Calculations with PET-OMat-S in UPET 0.3.1, made for one candidate at a time, are to find which of 9 crystals of space group R3m has a minimum optical phonon frequency of 36 cm⁻¹, within 3 cm⁻¹.

Earlier calculations give the volume per atom of each candidate, as listed below.

```
candidate     volume per atom (Å³)
MgRhAs2                     23.685
V2NiMoSi2                   14.079
Al2Ga3Bi2Sb3                31.516
Zr2FeRuSe2                  17.822
Zn4HgS5                     21.431
LuScO3                      13.240
HfTi4CN4                    10.191
ScTaPd2Pb2                  21.984
Al2In2SbAs3                 27.957
```

Earlier results for crystals of space group R3m show that those with a larger volume per atom mostly have a lower minimum optical phonon frequency. This relation guides the choice among the candidates. First, Zr2FeRuSe2 is calculated. Its minimum optical phonon frequency comes out as 117 cm⁻¹. To bring the value down, a crystal with a larger volume per atom is needed. Al2Ga3Bi2Sb3, with 31.516 Å³, gives 29 cm⁻¹. By a linear estimate, a volume per atom of about 30.427 Å³ should meet the target. Among the remaining crystals, Al2In2SbAs3 lies nearest with 27.957 Å³. Its result is 32 cm⁻¹. A linear estimate from the last two results places the target near a volume per atom of 23.212 Å³. The closest remaining candidate is MgRhAs2, at 23.685 Å³, which yields 37 cm⁻¹. This crystal is therefore the one sought, and the search ends.